## How the pressure was adjusted to set the mean nearest-neighbour distance of IrO2 (rutile)

The task was to find the pressure that brought the mean nearest-neighbour distance of IrO2 (rutile) to 1.9472 Å, within 0.0005 Å. Each run was an r2SCAN calculation done in the unnamed plane-wave code. We restricted ourselves to 0, 1.5, 3 and 4.5 GPa, because no calculations could be carried out at any other setting.

We began with a run at 0 GPa, which gave 1.9583 Å. At this point the value was too high. We knew that pressure usually brings the atoms closer together, so we chose 1.5 GPa as the next setting, on the side that this pointed to. It gave 1.9545 Å. Using a linear estimate from the last two runs, we expected the target at about 4.4 GPa. The run at 4.5 GPa, the nearest available setting, gave 1.9473 Å. That result fell within the tolerance of the target, and we ended the search after three runs.